Which of 9 films that contain zinc has an electron affinity of 4.00 eV, within 0.05 eV? Candidates are calculated one at a time with LDA in GPAW. Earlier calculations already give the band gap of every candidate, listed below.

| candidate | crystal structure | film | band gap (eV) |
|---|---|---|---|
| MgZnO2(010) | Cm | 6.5 Å | 2.1 |
| ZnHg2Te2S(010) | – | 13 Å, S at the surface | 0.2 |
| ZnCdSb3I(010) | Cc | 15.0 Å | 0.4 |
| ZnS(10-10) | wurtzite | 13.0 Å | 2.2 |
| Zn3SeS2(100) | Imm2 | 7.6 Å | 2.3 |
| ZnCdO2(11-20) | R3m | 6.6 Å | 0.9 |
| ZnSe(110) | zinc blende | 9.8 Å | 1.8 |
| ZnCd2Te2S(010) | Imm2 | 4.3 Å | 1.2 |
| Zn2SeS(11-20) | P3m1 | 7.7 Å | 2.3 |

Previous data on films that contain zinc link a larger band gap to a smaller electron affinity in most cases, and that steers which candidate comes next. The search starts with ZnCdSb3I(010), whose electron affinity comes out at 4.58 eV. Too high. Next is ZnCd2Te2S(010), which has a larger band gap (1.2 eV), giving 3.97 eV. Close enough to 4.00 eV. This crystal is the one, found after two runs.